## Biaxial strain in the (100) plane required for a given band gap in InAlN2 (Cm)

The search determines the biaxial strain in the (100) plane at which the band gap of InAlN2 (Cm) reaches 1.56 eV to within 0.02 eV, using r2SCAN calculations in GPAW. Values exist only at -1.2, 0, +1.2 and +2.4 %, with no intermediate settings.

A first calculation at 0 % yields 1.63 eV.

The value is too high, and one run does not show which way to go, so +1.2 % is tried next: 1.52 eV.

Neither 0 % nor +1.2 %, adjacent among the available settings, gives a result within the tolerance of the target value, although the target of 1.56 eV lies between them. The best available is +1.2 %, at 1.52 eV. The straight line joining the two results meets the target at about +0.8 %.